Selecting among crystals that contain oxygen by their maximum zone-centre phonon frequencies without LO shift

I ask which of 14 crystals that contain oxygen has a maximum zone-centre phonon frequency without LO shift of 1084 cm⁻¹, within 20 cm⁻¹, and calculate the maximum zone-centre phonon frequency without LO shift one candidate at a time with SevenNet-0 in SevenNet 0.13.0. The mean nearest-neighbour distance of each candidate is known from earlier calculations and is listed in the table below.

| candidate | mean nearest-neighbour distance (Å) |
|---|---|
| Bi4SbIO4 (C2/m) | 2.507 |
| In2O3 (R-3c) | 2.159 |
| Mg3Zr2O7 (Cmc2_1) | 2.041 |
| ScAl2GaO6 (R3) | 1.913 |
| Ba6SnPbO2 (Fm-3m) | 2.999 |
| LaLuTi2O6 (I-42m) | 2.085 |
| Zn2CuO3 (Cm) | 1.984 |
| TiSnPb2O6 (I4mm) | 2.097 |
| Sr2TiRuO6 (I4/m) | 2.106 |
| SnCO4 (C2/m) | 1.525 |
| MgTiO3 (R3c) | 1.904 |
| MgGeO2 (R-3m) | 2.184 |
| EuNb2O6 (P4/mmm) | 2.074 |
| Hf2TiC2O (I4/mmm) | 2.200 |

I guide the selection by a trend seen in earlier results for crystals that contain oxygen: a larger mean nearest-neighbour distance mostly comes with a lower maximum zone-centre phonon frequency without LO shift.

The first candidate is Hf2TiC2O, for which I obtain 594 cm⁻¹. Too low. A crystal with a smaller mean nearest-neighbour distance comes next, namely SnCO4 at 1.525 Å, which gives 1078 cm⁻¹. This crystal matches the target of 1084 cm⁻¹ within the tolerance, so it is the one I was looking for. The search took two runs.